Calculations with MACE-MPA-0 in MACE 0.3.16, made one candidate at a time, are used to find which of 17 crystals of space group Cm that contain phosphorus reaches a maximum zone-centre phonon frequency without LO shift of 334.4 cm⁻¹, within 10.0 cm⁻¹. For every candidate, the mean atomic mass is known in advance:

| candidate | mean atomic mass (u) |
|---|---|
| In5Sb2P3 | 91.1 |
| Ga3BP3N | 40.9 |
| TaNb3As2P2 | 83.9 |
| B5AsP2N2 | 21.9 |
| GaIn3P4 | 67.3 |
| Ga5As4P | 67.9 |
| Al4As3P | 45.5 |
| AlGaIn3P5 | 59.6 |
| Al5GaP3N3 | 28.3 |
| YAl2Ga2InP6 | 48.6 |
| Al4Ga2As5P | 54.4 |
| Al3AsPN | 33.5 |
| Al3In2As4P | 64.1 |
| Bi4P3Cl3 | 103.5 |
| Sc4TiPN4 | 31.5 |
| Al5InAs3P3 | 47.3 |
| Ca2Si2AsP2Cl3 | 38.0 |

Earlier results for crystals of space group Cm that contain phosphorus show that those with a higher mean atomic mass mostly have a lower maximum zone-centre phonon frequency without LO shift, which helps to guide the choice.

The first candidate is Al3AsPN, with a maximum zone-centre phonon frequency without LO shift of 583.4 cm⁻¹.

The last result is too high. Going to a higher mean atomic mass means TaNb3As2P2, with 83.9 u, and its result is 308.1 cm⁻¹.

Since the value is below the target, a crystal with a lower mean atomic mass comes next. Ga5As4P, whose mean atomic mass is 67.9 u, yields 334.6 cm⁻¹.

That settles it: this is the crystal that meets the target of 334.4 cm⁻¹.